The question is at which strain along [11-20] under uniaxial stress the band gap of AlN (wurtzite) reaches 4.238 eV, within 0.008 eV. I answered it with PBE+D2 calculations in ABINIT 10.8.3. I took structures that had already been relaxed with PBEsol. At the moment the only settings I can compute are -0.75, 0, +0.75 and +1.5 %.

At 0 %, the first result is 4.184 eV. This is too low. I needed a second point to see the direction. At +1.5 % I get 4.075 eV. A straight line through the last two runs reaches the target at about -0.74 %. The nearest available setting is -0.75 %, which gives 4.237 eV. That is within the tolerance, so the search stops here.